The aim was to find the pressure at which the shortest interatomic distance of TiB2 (P6/mmm) reached 1.743 Å, within 0.001 Å. Calculations with r2SCAN in the unnamed plane-wave code were used. Runs were possible only at -2, -1, 0, 1.8, 4.2, 9, 18, 30, 45 and 60 GPa.

At 0 GPa, the first run gave 1.746 Å. It is known that pressure usually brings the atoms closer together. Because the current value was too high, 18 GPa was chosen next. It gave 1.715 Å. A straight line through the two latest runs gave about 1.7 GPa for the target, so the next run was at 1.8 GPa, the closest available. It gave 1.743 Å. The result fell inside the tolerance, so no further runs were made. The search took three runs.